The question was what biaxial strain in the (0001) plane brings the band gap of BN (P-6m2) to 4.118 eV, give or take 0.008 eV. I searched for the answer with LDA in Quantum ESPRESSO. I should mention that the geometries were relaxed beforehand with rev-vdW-DF2. Runs are possible only at -1.6, -0.8, 0, +0.8 and +1.6 %.

I started at 0 % and got 4.159 eV. The value was above the target. Since a single run doesn't show the direction, I made a second one at -0.8 %, which gave 4.201 eV.

From a linear estimate based on the last two results, the target should lie near +0.78 %. I ran the closest available setting, +0.8 %, and got 4.116 eV. Close enough to the target, so I stopped here.